The task is to find the biaxial strain in the (100) plane that brings the density of W3MoO12 (Pmm2) to 6.141 g/cm³ within 0.008 g/cm³. I use PBEsol in VASP 6.6.1 for each run. For the calculations, I am limited to -0.75, 0, +0.75 and +1.5 %.

The first run, at 0 %, gives 6.253 g/cm³.

So far the value is too high. From physics, stretching a crystal usually lowers its density. I therefore continue with +1.5 %, and the result is 6.144 g/cm³. I am now within the tolerance of the target and stop after two runs.